# Searching films that contain aluminium for a given ionisation energy

The search covers 11 films that contain aluminium and seeks an ionisation energy of 5.58 eV, within 0.05 eV. Each step is one PBE calculation in the unnamed plane-wave code. Each candidate's band gap, as found in earlier calculations, is given in the table.

```json
[
  {"candidate": "Al4SiC2(11-20)", "crystal structure": "R-3m", "film": "3.6 Å", "band gap (eV)": 0.7},
  {"candidate": "Al6SbAs3P2(010)", "crystal structure": "Cm", "film": "18.2 Å", "band gap (eV)": 1.3},
  {"candidate": "MgAlInO4(11-20)", "crystal structure": "R3m", "film": "5.0 Å", "band gap (eV)": 1.6},
  {"candidate": "AlAgSe2(110)", "crystal structure": "I-42d", "film": "8.5 Å", "band gap (eV)": 1.7},
  {"candidate": "AlInBiAs(11-20)", "crystal structure": "R3m", "film": "11.2 Å", "band gap (eV)": 0.4},
  {"candidate": "AlGa2In3As3P3(10-10)", "crystal structure": "P31m", "film": "18.5 Å", "band gap (eV)": 0.7},
  {"candidate": "Al2InN3(11-20)", "crystal structure": "P3m1", "film": "9.8 Å", "band gap (eV)": 1.1},
  {"candidate": "Al2InAs3(010)", "crystal structure": "Imm2", "film": "12.4 Å", "band gap (eV)": 0.9},
  {"candidate": "AlGaInBSb4(010)", "crystal structure": "Cm", "film": "4.3 Å", "band gap (eV)": 1.1},
  {"candidate": "Al2TeC(11-20)", "crystal structure": "R3m", "film": "5.4 Å", "band gap (eV)": 0.2},
  {"candidate": "Al3In2Sb5(11-20)", "crystal structure": "R3m", "film": "4.5 Å", "band gap (eV)": 1.3}
]
```

For films that contain aluminium, a larger band gap has mostly gone with a higher ionisation energy in earlier results, and the choice follows this. The search starts with Al3In2Sb5(11-20), which gives 5.01 eV. The value falls short of the target, so the choice moves to a larger band gap. AlAgSe2(110) (1.7 eV) gives 5.75 eV. A linear estimate puts the target at a band gap of about 1.6 eV. MgAlInO4(11-20), at 1.6 eV, is the nearest remaining candidate and gives 5.60 eV. That is the crystal we were looking for, found after three runs.